At which pressure does the lattice parameter a of Ba2Sn3PbO9 (P4/mmm) come to 4.094 Å, within 0.004 Å? The search answers this with PBE calculations in VASP 6.6.1. Calculations are available only at 0, 2.5, 5, 7.5 and 10 GPa.

The search starts at 0 GPa. The result is 4.162 Å. A result that is too high calls for a change of setting. The change is chosen because pressure usually shortens the lattice parameters. 5 GPa is taken next. It yields 4.116 Å. By a straight line through the last two results, the target lies at about 7.4 GPa. Of the available settings, 7.5 GPa is nearest. It yields 4.096 Å. This is within the tolerance. The search ends here.

The runs described above are listed below in the order in which they were made.

| pressure (GPa) | a (Å) |
|---|---|
| 0 | 4.162 |
| 5 | 4.116 |
| 7.5 | 4.096 |